The question was which of 15 crystals that contain cadmium has a band gap of 1.7 eV, within 0.1 eV. I calculated the band gap one candidate at a time with HSE06@PBE in GPAW 26.7.0. All structures had been relaxed beforehand with PBEsol. The table gives the mean atomic mass, known beforehand, for each candidate.

| candidate | structure | mean atomic mass (u) |
|---|---|---|
| Mg2Cd6Te3Se4S | Cm | 90.86 |
| NaLaZnCd3P4 | Pm | 68.84 |
| ZnCd2HgTe4 | I-4 | 125.15 |
| CsKCdSe2 | P-4m2 | 88.47 |
| Cd3HgTe4 | Pm | 131.03 |
| MgCd2SeS2 | Imm2 | 65.37 |
| Mg3Cd3SeS5 | P3m1 | 54.12 |
| MgCd3Se2S2 | Cmm2 | 72.95 |
| MgZn4Cd3O8 | P3m1 | 46.94 |
| Cd8Te6SeS | Cm | 110.99 |
| Zn3CdTe4 | P-43m | 102.37 |
| MgCdC2O6 | R-3 | 25.67 |
| Cd6TeSe3S2 | Cm | 91.92 |
| Mg2ZnCdS4 | Cm | 44.33 |
| CaCd2P2 | P-3m1 | 65.37 |

To choose, I relied on what earlier results show for crystals that contain cadmium: where the mean atomic mass is higher, the band gap is mostly smaller.

First up was Cd6TeSe3S2, with a result of 1.5 eV. That is too low, so the next candidate needed a lower mean atomic mass: Mg2Cd6Te3Se4S, with 90.86 u. It gave 1.5 eV. Too low, so I picked CsKCdSe2, whose mean atomic mass of 88.47 u is lower. Its result was 1.8 eV. That puts it within the tolerance, so I stopped the search with this crystal.